In this exercise, the pressure is varied until the minimum direct gap of SiS2 (I-42d) lies within 0.04 eV of 2.77 eV. The minimum direct gap is calculated with WC in FLEUR. Before these calculations, the structures had been relaxed with another method, HSE06. You may choose from 0, 1.5, 3 and 6 GPa, and no other settings are possible.

The search begins at 0 GPa, which gives 3.25 eV. Since the starting setting was an extreme one and its result came out too high, the search can only move in one direction. Trying 1.5 GPa gives 3.04 eV.

From a linear estimate based on the last two runs, the target lies near 3.4 GPa. The closest setting we can use is 3 GPa, giving 2.79 eV. This result lies within the tolerance, and the search ends here.